This search looked for the biaxial strain in the (010) plane that gave SnSiO4 (Cmmm) a strain normal to the plane of 0.10 %, within 0.02 %. The strain normal to the plane was calculated with SevenNet-l3i5, using SevenNet. Calculations could be done only for the settings -1, -0.5, +0.5 and +1 %, and no values between or beyond these were available.

The search began at +1 %, with a result of -0.20 %. At this point the value was too low. From physics, a crystal that is stretched in a plane usually gets thinner across it. Following this, +0.5 % was run next and gave -0.10 %. The last two runs, joined by a straight line, pointed to about -0.50 %. Since the nearest available setting was -0.5 %, the run was made there. It gave 0.10 %. This was within the tolerance of the target, so the search ended.

The table below gives every run that was made, in the order in which it was done.

```
strain (%),normal strain (%)
1,-0.20
0.5,-0.10
-0.5,0.10
```